To find the biaxial strain in the (100) plane at which the mean nearest-neighbour distance of Ti2NbVO8 (Pmmm) comes to 1.9647 Å, give or take 0.0001 Å, I did a series of PBEsol runs in VASP 6.6.1. I have -2, -1, 0, +1 and +2 % to choose from when setting up runs, and nothing in between.

At 0 % the result is 1.9620 Å. The result so far is too low. Since stretching a crystal usually moves its atoms apart, I moved to +2 %, which gives 1.9648 Å.

This lies within the tolerance, which ends the search after two runs. For exactly 1.9647 Å, interpolation between the runs gives about +1.93 %.